Which of 10 crystals that contain arsenic has a formation energy of -0.1334 eV/atom, within 0.0100 eV/atom? The formation energy is calculated with MACE-MPA-0+D3(BJ) in MACE, one candidate at a time. Previous calculations provide the volume per atom for each candidate, shown in the table.

| candidate | volume per atom (Å³) |
|---|---|
| Al4SbAsP2 (R3m) | 22.5 |
| AlGaIn2Sb3As (Pm) | 30.0 |
| Al3In3As2P4 (Cm) | 23.7 |
| Be2SiGeAs3P (P1) | 18.4 |
| Mg3As2 (Pn-3m) | 23.4 |
| MgAsSe3 (R-3) | 24.3 |
| In5SbAs2P2 (Imm2) | 28.6 |
| In5As3P2 (R3m) | 27.6 |
| Al2In2Sb3As (Pmm2) | 30.0 |
| ZnSnAs2 (I-42d) | 25.3 |

Earlier results for crystals that contain arsenic show that those with a larger volume per atom mostly have a higher formation energy. This guides the choice of candidates. We start with Al2In2Sb3As and obtain -0.1006 eV/atom. The result is above the target. We move to a smaller volume per atom and take In5As3P2 (27.6 Å³), which gives -0.1758 eV/atom. Linear estimate: volume per atom ≈ 29.0 Å³. Closest remaining candidate: In5SbAs2P2, at 28.6 Å³. Result: -0.1387 eV/atom. This crystal is the one sought, and the search ends here.